A search among crystals of four elements for a crystal with a given formation energy

Which of 12 crystals of four elements has a formation energy of -2.567 eV/atom, within 0.100 eV/atom? We answer this by calculating one candidate at a time with PBEsol in GPAW 26.7.0.

The table below lists the mean atomic mass of each candidate, which is already known.

| candidate | structure | mean atomic mass (u) |
|---|---|---|
| Cd2HgSe2S | I-4m2 | 102.6 |
| Ta2NbVO10 | Pmm2 | 47.6 |
| HfTiCN | R3m | 63.1 |
| In2CuAu4Sn | Pmm2 | 150.0 |
| Fe2Ni2PdPt3 | Pmmm | 115.1 |
| BaCaAu2Si2 | Pmm2 | 104.6 |
| FeCoNiW | Cmme | 89.3 |
| MnCuTeSe | R3m | 81.3 |
| Ta3Al2Mo3C4 | P3m1 | 77.7 |
| IrWMoO9 | P4mm | 51.3 |
| TaNb2VO10 | P4mm | 41.3 |
| InAgAu2Sn2 | Immm | 142.3 |

Previous results for crystals of four elements suggest a rule we can use here: a higher mean atomic mass mostly comes with a higher formation energy. We pick candidates accordingly.

The first calculation, for MnCuTeSe, gives -0.091 eV/atom.

That is too high, so a crystal with a lower mean atomic mass is next: Ta2NbVO10, with a mean atomic mass of 47.6 u. It gives -2.581 eV/atom.

This crystal is therefore the one we were looking for, and the search ends after two runs.